I want to find which of the 12 films with (001) faces reaches an ionisation energy of 5.767 eV, within 0.080 eV. To answer this I calculate one candidate at a time with PBEsol in GPAW 26.7.0. The crystal structures were relaxed beforehand with PBE.

For each candidate, the band gap is known from earlier calculations:

```json
[
  {"candidate": "TlCl(001)", "crystal structure": "rock salt", "film": "9.8 Å", "band gap (eV)": 2.73},
  {"candidate": "Sn(001)", "crystal structure": "diamond", "film": "10.0 Å, H-capped", "band gap (eV)": 0.40},
  {"candidate": "SrCuO2(001)", "crystal structure": "Cmcm", "film": "4.0 Å", "band gap (eV)": 0.37},
  {"candidate": "Cd2P3Cl(001)", "crystal structure": "C2/c", "film": "11.3 Å", "band gap (eV)": 0.19},
  {"candidate": "LiInO2(001)", "crystal structure": "I4_1/amd", "film": "9.5 Å", "band gap (eV)": 0.93},
  {"candidate": "BaF2(001)", "crystal structure": "Pnma", "film": "16.0 Å", "band gap (eV)": 5.94},
  {"candidate": "HfTiO4(001)", "crystal structure": "P2/c", "film": "10.2 Å", "band gap (eV)": 2.02},
  {"candidate": "CsI3(001)", "crystal structure": "Pnma", "film": "5.2 Å", "band gap (eV)": 1.93},
  {"candidate": "GeO2(001)", "crystal structure": "Pbcn", "film": "7.3 Å", "band gap (eV)": 2.00},
  {"candidate": "MgS(001)", "crystal structure": "rock salt", "film": "13.1 Å", "band gap (eV)": 2.67},
  {"candidate": "KI(001)", "crystal structure": "–", "film": "11 Å, K at the surface", "band gap (eV)": 3.87},
  {"candidate": "Zr3Ti3Se4O8(001)", "crystal structure": "–", "film": "8 Å, Se at the surface", "band gap (eV)": 0.99}
]
```

I picked the candidate using earlier results for films with (001) faces, where the ionisation energy is mostly higher when the band gap is larger.

1. First run: BaF2(001), giving 6.808 eV.
2. The value lies above the target, which points to a smaller band gap. The next candidate is KI(001), with 3.87 eV, and it yields 5.739 eV.

That matches the target of 5.767 eV, and the search ends after two runs.